For MoP (WC type), the share of P replaced by C is adjusted until the bulk modulus comes to 358 GPa, within 7 GPa. The bulk modulus is calculated with r2SCAN in VASP. Runs are available only at 0, 33.3, 66.7 and 100 %.

The search starts at 33.3 %. The result is 259 GPa.

The result is too low. To learn the direction, a second run is made at 0 %. It gives 229 GPa.

The direction was wrong. At 66.7 %, on the other side, the result is 295 GPa.

The direction was right, and the step was too small. At 100 %, further on, the result is 362 GPa.

This is within the tolerance of the target, so the search stops.